At which biaxial strain in the (0001) plane does the density of Si3Ge3N8 (R-3m) come to 5.135 g/cm³, within 0.009 g/cm³? To answer this, PBE calculations are run in GPAW at several settings. Only the settings 0, +0.5, +1 and +1.5 % can be computed.

At +1 %, the first calculation gives 5.155 g/cm³.
The current result is too high. Since stretching a crystal usually lowers its density, the next setting is chosen on the side that corrects this, which is +1.5 %. It gives 5.111 g/cm³.
At this point the search stops with no match. The results for +1 % and +1.5 % enclose the target of 5.135 g/cm³, but both lie outside the tolerance, and no setting exists between them. The closest result belongs to +1 %, which gives 5.155 g/cm³. A straight line through the two results meets the target at about +1.23 %.